### Finding the biaxial strain in the (0001) plane that gives BN (wurtzite) a chosen band gap

At which biaxial strain in the (0001) plane does the band gap of BN (wurtzite) reach 7.89 eV, within 0.04 eV? Calculations with GLLB-SC in GPAW 26.7.0 answer this. These calculations use structures previously relaxed with PBEsol. The choice is limited to -3, -1.5, 0, +1.5 and +3 %, since runs are possible only there.

At 0 %, the first run gives 7.71 eV. A second run is needed to find the direction, as the value is too low. At +3 % it gives 8.00 eV. The last two runs, joined by a straight line, point to about +1.9 %. At +1.5 %, the nearest available setting, the value is 7.87 eV. This meets the target of 7.89 eV within the tolerance after three runs.